For Na3LiS4 (P-3m1), we look for the biaxial strain in the (0001) plane that brings the density to 2.211 g/cm³, within 0.009 g/cm³. The runs are done with LDA in VASP. Runs can only be done at -2.4, -1.2, 0, +1.2 and +2.4 %. Nothing in between is available.

Starting at +2.4 %, the calculation returns 2.128 g/cm³. So far the result is too low. It is known that stretching a crystal usually lowers its density. This points to 0 % as the next setting, and it gives 2.213 g/cm³. This lies within the tolerance, and the search ends. An exact value of 2.211 g/cm³ would lie at about +0.06 %, by interpolation between runs.